We look for the share of Si replaced by Ge that brings the volume per atom of Si2N2O (Cmc2_1) to 13.708 Å³, within 0.100 Å³, using SevenNet-0 calculations in SevenNet. Each candidate setting must come from this list: 0, 25, 50, 75 and 100 %.

The first run, at 50 %, gives 13.209 Å³. That is too low, and one run does not show which way to go, so we try 25 %. It gives 12.640 Å³. Fitting a straight line to the last two runs, we expect the target at about 72 %. The run at 75 %, the nearest setting, returns 13.715 Å³. That meets the target of 13.708 Å³ within the tolerance, so no further runs are needed.

For reference, the table gathers all of these runs in the order they happened.

```
share replaced (%),volume per atom (Å³)
50,13.209
25,12.640
75,13.715
```